Tuning the Fermi velocity of MnNiPdPt (Pmmm) through the pressure

The task is to find the pressure at which MnNiPdPt (Pmmm) has a Fermi velocity of 3.33 ×10⁵ m/s, to within 0.01 ×10⁵ m/s, using calculations with PBE in GPAW 26.7.0. For this task, the runs have been set up at 0, 4, 8 and 16 GPa and at no other settings.

Our first run is at 0 GPa, and it comes out at 3.44 ×10⁵ m/s. Since the first run already sat at an end of the range and came out too high, the search can only move the other way. 8 GPa gives 3.33 ×10⁵ m/s. The result is within the accepted tolerance, so we can stop.